For LaNi2Ge2 (I4/mmm), the task is to tune the strain along [001] under uniaxial stress until the transverse strain is -0.338 %, within 0.030 %. Each setting is calculated with PBEsol in the unnamed code. We can run the calculation at -1, -0.5, +0.5 and +1 %, but not at settings between these values.

A first run at +0.5 % yields -0.163 %. Our current value was too high. Physics helps here: a crystal that is stretched in one direction usually shrinks across it. That fixes the side of the next setting, +1 %, and the run there gave -0.321 %. That result falls inside the tolerance, and the search ends after two runs.